We want the minimum direct gap of CaCu2O2 (I4_1/amd) to come to 1.47 eV, within 0.01 eV, and ask which biaxial strain in the (001) plane achieves this. The answer comes from PBE calculations in VASP 6.6.1. The choice is restricted to -2, -1, 0, +1 and +2 %, since these are the only settings at which a run can be made.

Starting at 0 %, we find 1.59 eV. The value is too high, but from one run we cannot tell the direction. So we try +1 %, which gives 1.65 eV. The last two points, joined by a straight line, reach the target at about -2.0 %. At -2 %, the nearest setting, the result is 1.47 eV. This is within the tolerance, and the search ends here after three runs.